## Crystals that contain silicon: screening for a target quasiparticle mass enhancement

This report follows a search among 9 crystals that contain silicon. The target is a quasiparticle mass enhancement of 2.62 within 0.03, and we calculate each candidate with PBEsol+DMFT in w2dynamics. We relax the crystal structures with PBEsol before these calculations. The calculations assume a paramagnet at 600 K.

The table shows the maximum instantaneous d-shell moment of every candidate, taken from earlier calculations.

```
candidate             max. instantaneous moment of a d shell (μB)
WMoSi2C4 (P3m1)                                               1.7
MgCo2Si (Heusler)                                             1.3
Fe2Ni2Ir5Si (P4/mmm)                                          2.1
Co2ReSi (Heusler)                                             1.4
Mn4Si3Ge (R3)                                                 2.0
CaCo2Si2 (I4/mmm)                                             1.3
Mn3Si (P6_3/mmc)                                              2.2
TaPdSi (Pnma)                                                 0.8
MnSi2 (P4/mmm)                                                1.8
```

The choice follows a trend from earlier results for crystals that contain silicon: where the maximum instantaneous d-shell moment is larger, the quasiparticle mass enhancement is mostly larger. The first candidate is TaPdSi, and its quasiparticle mass enhancement comes out at 1.01. The last value lies below the target, so the next candidate needs a larger maximum instantaneous d-shell moment. We choose Mn3Si (2.2 μB), which gives 2.61. This is the crystal in question, and the search ends after two runs.